The mean nearest-neighbour distance of Zr2HfO6 (Immm) as a function of pressure

Using PET-OMAD-S in UPET 0.3.1, we search for the pressure at which Zr2HfO6 (Immm) has a mean nearest-neighbour distance of 2.168 Å, to within 0.001 Å. Calculations are available only at 0, 1.5, 3 and 4.5 GPa.

We begin at 0 GPa, which gives 2.181 Å. The value so far is too high. Since pressure usually brings the atoms closer together, the next run used 3 GPa, which gave 2.172 Å. The linear estimate from the last two runs places the target near 4.3 GPa. We run at 4.5 GPa, the closest available setting, and obtain 2.168 Å. With this, the search for 2.168 Å is complete after three runs.